This search aimed to find, among 11 sheets that contain titanium, one whose energy above the bulk came within 0.010 J/m² of 0.343 J/m². Each candidate was calculated in turn with PBE+D3(BJ) using VASP 6.6.1.

Earlier calculations had provided the mean nearest-neighbour distance for every candidate. These values are given in the following table.

| candidate | form | mean nearest-neighbour distance (Å) |
|---|---|---|
| Ti2Sn2SeS7 | 2 layers | 2.472 |
| ZrTiSn2S8 | single layer | 2.477 |
| TiMo3Se2S6 | single layer | 2.421 |
| ZrHf2TiBr4N4 | single layer | 2.273 |
| Ti2BrN2F | 2 layers | 2.103 |
| ZrTiSn2Se8 | single layer | 2.646 |
| ZrTiTe4 | 2 layers | 2.796 |
| HfTiTe10 | 2 layers | 2.862 |
| TiZnCl2O2 | single layer | 2.095 |
| TiSbTe2Se2 | single layer | 2.663 |
| TiSn3Se8 | 2 layers | 2.625 |

In selecting candidates, I relied on the trend found earlier for sheets that contain titanium: those with a larger mean nearest-neighbour distance mostly showed a higher energy above the bulk.

Starting with ZrTiTe4, the energy above the bulk was found to be 0.629 J/m².

This was too high, so a crystal with a smaller mean nearest-neighbour distance was tried next: Ti2BrN2F, with a mean nearest-neighbour distance of 2.103 Å. It gave 0.343 J/m².

After two runs, Ti2BrN2F was found to meet the target with 0.343 J/m².